**Formation energy of FeCoNiPt (Pm) as a function of share of Pt replaced by Pd**

Calculations in VASP with PBEsol are used here. They should find the share of Pt replaced by Pd at which FeCoNiPt (Pm) reaches a formation energy of 0.0021 eV/atom, within 0.0040 eV/atom. For this search, the available settings are 0, 33.3, 66.7 and 100 %. Values in between cannot be calculated.

The search begins at 33.3 %, with a result of −0.0333 eV/atom.

This falls short of the target. A single point cannot show the way. At 100 %, the second run gives 0.0278 eV/atom.

A straight line through the last two runs reaches the target near 72 %. The closest available setting is 66.7 %. It gives 0.0026 eV/atom.

This is within the tolerance. The search ends.